To find a shear modulus of 82.84 GPa within 3.00 GPa among 17 crystals of space group P2/m, we calculated the candidates one at a time with SevenNet-l3i5 in SevenNet 0.13.0. The volume per atom of every candidate is already known from earlier calculations:

| candidate | volume per atom (Å³) |
|---|---|
| Ta6P5C | 15.47 |
| ZrHfCN | 12.43 |
| InCu7O4 | 13.76 |
| ZrCrAgSe4 | 23.78 |
| YScGaInN4 | 12.45 |
| FeNiPt2 | 13.82 |
| CsLuSeS | 30.08 |
| ZnHgPb6Te8 | 34.53 |
| Co3Ni2Cu3 | 11.14 |
| Mg4ZnSnO6 | 11.00 |
| YAl2InN4 | 11.11 |
| HfZn4SnO8 | 12.10 |
| TaNb3O8 | 12.26 |
| HfIrRu2O8 | 11.30 |
| Mn2FeNi | 10.72 |
| FeRuS4 | 14.48 |
| CoNi2WSi8 | 13.93 |

For crystals of space group P2/m, earlier results point to a rule: a larger volume per atom usually means a lower shear modulus. That guides the choice of candidates. The first candidate is YScGaInN4, with a shear modulus of 66.83 GPa. Too low. We move to a smaller volume per atom and try Mn2FeNi (10.72 Å³), which gives 94.06 GPa. From the last two results, a straight line suggests a volume per atom of roughly 11.43 Å³. We try HfIrRu2O8 (11.30 Å³), the nearest remaining, and get 82.97 GPa. That matches the target of 82.84 GPa, so the search ends here.